At which thickness of a film with (110) faces does the minimum direct gap of HgTe (zinc blende) come to 0.27 eV within 0.02 eV? This was determined from a series of PBEsol calculations performed with Quantum ESPRESSO 7.5. Runs are available at 6.9, 9.2, 11.5 and 13.8 Å and at no other settings.

A calculation at 11.5 Å gives a value of 0.37 eV. Since the first value is above the target and its dependence on the setting is not yet known, a second run at 9.2 Å was made. The result is 0.61 eV. This moves away from the target. Going in the opposite direction to 13.8 Å yields 0.27 eV. This lies within the tolerance, and the search ends here.